Finding the pressure that gives HfC (rock salt) a chosen elastic constant C11

At which pressure does the elastic constant C11 of HfC (rock salt) reach 558.74 GPa, within 6.00 GPa? Calculations with PET-OMAD-S in UPET answer this. The possible settings are 0, 4, 8 and 12 GPa. Values between them were not calculated.

A first calculation at 0 GPa yields 513.54 GPa.

A result that is too low at an extreme setting leaves settings on one side only. The search therefore continued with 8 GPa. This run gave 594.98 GPa.

By a linear estimate, the target lies at about 4.4 GPa. The run is made at 4 GPa, the nearest possible setting. It yields 554.93 GPa.

This is within the tolerance, and the search ended.